**Screening of films that contain boron for a given minimum direct gap**

This section searches 14 films that contain boron for a minimum direct gap of 3.80 eV ± 0.07 eV. Calculations use PBEsol in VASP, one candidate at a time. For each candidate, the mean nearest-neighbour distance from earlier calculations is listed below.

```
candidate        crystal structure                     film  mean nearest-neighbour distance (Å)
AlB3As2P2(010)                  Cm                    6.8 Å                                2.025
BN(11-20)                 wurtzite                    5.1 Å                                1.463
AlBN2(010)                      Cm                    6.7 Å                                1.560
GaB2N3(100)                   Imm2                    8.2 Å                                1.585
InBP2(11-20)                  P3m1                    3.6 Å                                2.029
Al2InBP4(11-20)               P3m1                    9.4 Å                                2.214
La3B3S2O7(010)                   –    8 Å, S at the surface                                1.633
AlB2N3(100)                  I-4m2                    6.8 Å                                1.590
Zn2AgBO4(100)                I-42m                    9.5 Å                                1.695
BAs(110)                         –  14 Å, As at the surface                                2.045
AlBPN(11-20)                   R3m                    6.3 Å                                1.694
GaCu2BS4(100)                  I-4                    5.1 Å                                2.000
AlBAs2(11-20)                  R3m                    5.5 Å                                2.087
GaBSb2(11-20)                 P3m1                    7.9 Å                                2.346
```

The choice of the next candidate follows a trend seen in earlier results for films that contain boron: a larger mean nearest-neighbour distance mostly comes with a smaller minimum direct gap.

The search starts with InBP2(11-20), which gives 0.83 eV. This is too low, so a crystal with a smaller mean nearest-neighbour distance is next: AlBN2(010), with 1.560 Å. It gives 2.08 eV. The value is too low. BN(11-20), whose mean nearest-neighbour distance is smaller at 1.463 Å, is calculated next and gives 3.84 eV. The result matches 3.80 eV, so this crystal is the one sought. The search ends after three runs.